**Crystals of two elements screened by heat capacity at 300 K**

Goal: a heat capacity at 300 K of 23.6 J/(K·mol of atoms), with a tolerance of 0.1 J/(K·mol of atoms). Candidates: 11 crystals of two elements. Method: PBEsol in VASP, one crystal per run.

Below, the mean nearest-neighbour distance of each candidate, taken from earlier calculations.

```
candidate           mean nearest-neighbour distance (Å)
Ge3Sn (P-4m2)                                    2.5249
ScPd (CsCl type)                                 2.8291
BaBr2 (Pnma)                                     3.2375
ScOs2 (P6_3/mmc)                                 2.6813
ScAg2 (I4/mmm)                                   2.8776
LiMg (WC type)                                   3.0925
NbN (NiAs type)                                  2.1929
LiBr (zinc blende)                               2.5144
PdGe2 (fluorite)                                 2.5909
Mo3Ge (Pm-3n)                                    2.5284
NiS (R3m)                                        2.2118
```

For crystals of two elements, a larger mean nearest-neighbour distance has mostly come with a higher heat capacity at 300 K in earlier results, and the choice uses this. Starting with LiBr gives 23.0 J/(K·mol of atoms). Too low. A crystal with a larger mean nearest-neighbour distance comes next: ScOs2, at 2.6813 Å. It gives 24.6 J/(K·mol of atoms). Linear estimate from the last two results: a mean nearest-neighbour distance near 2.5770 Å. Of the remaining candidates, PdGe2, at 2.5909 Å, comes nearest. Result: 24.8 J/(K·mol of atoms). The result for PdGe2 moved away from the target, against the rule of thumb. Mean nearest-neighbour distance is not all that counts. To bring the value down, the next candidate has a smaller mean nearest-neighbour distance: Ge3Sn (2.5249 Å). It returns 23.6 J/(K·mol of atoms). The search ends here, after four runs. This crystal is the one sought.